# Reaching a target density in TaNbAsP (Pc) by adjusting the biaxial strain in the (010) plane

The target is a density of 9.260 g/cm³ for TaNbAsP (Pc), with a tolerance of 0.020 g/cm³. Runs with PBE in VASP are made at different values of the biaxial strain in the (010) plane until it is met. Calculations are available only at -1.6, -0.8, 0, +0.8 and +1.6 %.

A first run at −0.8 % gives 9.509 g/cm³. The value so far is too high. It is known that stretching a crystal usually lowers its density. The next run therefore uses +0.8 %, which gives 9.271 g/cm³. With this value the target is reached within the tolerance. The search is complete.